Suppose we need the minimum direct gap of HfO2 (P4_2/nmc) to be 4.712 eV, to within 0.030 eV. At which biaxial strain in the (110) plane does that happen? Calculations with revPBE in Quantum ESPRESSO can tell us. For this question, the allowed settings are -3, -2, -1 and 0 %. A run at any other setting is not possible.

At 0 %, the first run comes out at 4.895 eV.

Because we started at an extreme setting and the result was too high, there is only one direction left to go. Next comes −1 %, which gives 4.848 eV.

A straight line through the last two runs reaches the target at about −3.9 %. The nearest available setting is −3 %, which gives 4.638 eV.

Next, we draw a straight line through the last two points. It meets the target near −2.3 %, so we run at −2 %, the closest setting, and get 4.769 eV.

Here no available setting hits the target. Between −3 % and −2 %, two neighbours, the results fall on either side of 4.712 eV, and both miss the tolerance. The nearest result comes from −2 %: 4.769 eV. A straight-line estimate puts the target at about −2.4 %.

For reference, here are all the runs from this walkthrough, listed in the order they were carried out.

```
strain (%)  minimum direct gap (eV)
0                             4.895
−1                            4.848
−3                            4.638
−2                            4.769
```